# The share of F replaced by Br at which NaF (rock salt) reaches the wanted effective electron mass

The question was at which share of F replaced by Br the effective electron mass of NaF (rock salt) reaches 0.48 mₑ, to within 0.01 mₑ. I've tried to answer it with PBE calculations in VASP. Bear in mind that the only settings available for runs are 0, 25, 50, 75 and 100 %.

At 100 %, the starting point, the result was 0.32 mₑ. The opening run took the setting at one limit of the range and fell short. Every remaining candidate therefore lay on one side, and 50 % came next, giving 0.42 mₑ. A linear estimate from the last two points puts the target at roughly 20 %, so the next run was at 25 %, the closest available setting, giving 0.48 mₑ. That falls within the tolerance, so no further runs were needed.

The table below gathers all of those runs, in the order they were made.

```
share replaced (%)  electron mass (mₑ)
100                               0.32
50                                0.42
25                                0.48
```